The mean nearest-neighbour distance of Si2GeSnC2 (Imm2) as a function of pressure

We searched for the pressure that brought the mean nearest-neighbour distance of Si2GeSnC2 (Imm2) to 1.9962 Å, to within 0.0020 Å, using r2SCAN calculations in VASP. Only a fixed set of settings was available for the simulations: 0, 3, 6 and 9 GPa.

Starting at 0 GPa, the calculation returned 2.0213 Å.

The value so far was too high. Since pressure usually brings the atoms closer together, the next run used 6 GPa, which gave 1.9964 Å. With that, the target of 1.9962 Å was met, and the search stopped.